### Screening films that contain lutetium for a given surface energy

Among 10 films that contain lutetium, one with a surface energy of 0.93 J/m² within 0.04 J/m² is sought. Each candidate is calculated separately using LDA in VASP.

For each candidate, the mean nearest-neighbour distance is already known from earlier calculations and is shown in the table.

```
candidate	crystal structure	film	mean nearest-neighbour distance (Å)
LaLuN2(110)	P4/mmm	7.5 Å	2.35
LuYN2(110)	P4/mmm	9.5 Å	2.28
LuPtBi(110)	half-Heusler	6.9 Å	2.77
LuCoTeSe(11-20)	P3m1	5.6 Å	2.44
LaLuO3(100)	Pnma	5.9 Å	2.12
LuIn3(111)	Cu3Au type	10.3 Å	3.10
LuScO3(11-20)	P3m1	6.9 Å	2.03
LuScAlN3(010)	Imm2	9.0 Å	2.12
LuNi2B2C(100)	I4/mmm	3.4 Å	1.78
LuMg3(111)	Cu3Au type	10.4 Å	3.10
```

The choice was guided by earlier results for films that contain lutetium, in which a larger mean nearest-neighbour distance mostly comes with a lower surface energy. The first candidate is LuYN2(110), with a surface energy of 1.30 J/m². Since the value is too high, the next candidate should have a larger mean nearest-neighbour distance. LuCoTeSe(11-20) (2.44 Å) is chosen and gives 1.06 J/m². The result is too high, so a crystal with a larger mean nearest-neighbour distance is chosen next: LuPtBi(110), with 2.77 Å. It gives 1.31 J/m². This result for LuPtBi(110) does not follow the rule of thumb, as it is further from the target. Other factors besides mean nearest-neighbour distance must matter. Because the result is too high, LuIn3(111) is calculated next, as its mean nearest-neighbour distance of 3.10 Å is larger. It gives 0.90 J/m². The result matches the target of 0.93 J/m², so this is the crystal sought. The search took four runs.